### Crystals that contain hafnium with a target Debye temperature: a computational search

To identify which of 12 crystals that contain hafnium has a Debye temperature of 542 K within 10 K, we compute the Debye temperature of individual candidates sequentially with MACE-MPA-0 in MACE 0.3.16.

Previously calculated values of the volume per atom are available for all candidates and are reported in the table that follows.

| candidate | structure | volume per atom (Å³) |
|---|---|---|
| Hf2CoPd3Si4 | C222 | 15.0 |
| Hf5B4N | R-3m | 13.8 |
| HfGeSn2O8 | Pmmm | 12.0 |
| Hf3NbO8 | P4/mmm | 10.8 |
| Sc3ZrHf2FeTe2 | Amm2 | 21.4 |
| NaHfCu3Se4 | P-43m | 24.2 |
| Sr2ZrHfO6 | Pmm2 | 14.6 |
| Zr3HfN4 | Cmmm | 12.1 |
| Hf2TeN2 | Immm | 18.9 |
| HfTaMoC3 | P-3m1 | 11.3 |
| HfTi2N3 | P-3m1 | 10.3 |
| Mg2HfSiO6 | Cc | 11.6 |

The choice of the next candidate is informed by earlier results for crystals that contain hafnium, in which the Debye temperature tends to be lower where the volume per atom is larger.

The search starts with Sc3ZrHf2FeTe2, which gives 264 K. This result is too low, so a crystal with a smaller volume per atom is chosen next: Zr3HfN4, with a volume per atom of 12.1 Å³. It gives 557 K. The result being too high, the search proceeds to Hf5B4N, whose volume per atom of 13.8 Å³ is larger. It returns 403 K. The search thus closes without a result. Within the framework of the guiding rule, the results indicate that the wanted crystal should have a volume per atom from 12.1 Å³ to 13.8 Å³, a range that contains none of the untried candidates. The closest result, obtained for Zr3HfN4, was 557 K.